Goal: find one of 9 sheets that contain selenium with an ionisation energy of 4.91 eV, within 0.04 eV. Candidates are calculated one by one with r2SCAN+D4 in VASP 6.6.1.

The following table gives the known mean nearest-neighbour distance of the candidates. All values are from earlier calculations.

| candidate | form | mean nearest-neighbour distance (Å) |
|---|---|---|
| GaSe | single layer | 2.45 |
| Sb2Te2Se | 2 layers | 2.98 |
| Sb2Se3 | 2 layers | 2.83 |
| Sb2TeSe2 | 2 layers | 2.87 |
| InSe | 2 layers | 2.65 |
| Sb2AsPSe8 | single layer | 2.32 |
| GaInSeS | single layer | 2.50 |
| Bi2Sb2Te3Se3 | 2 layers | 2.90 |
| AlSe | 4 layers | 2.45 |

Among sheets that contain selenium, a larger mean nearest-neighbour distance mostly goes with a lower ionisation energy. Earlier results show this, and the search uses it.

Candidate 1 is Sb2Se3, with a result of 5.37 eV. Above the target, so we move to a larger mean nearest-neighbour distance. Sb2Te2Se has 2.98 Å and gives 4.91 eV. Sb2Te2Se meets the target of 4.91 eV, with 4.91 eV. The search took two runs.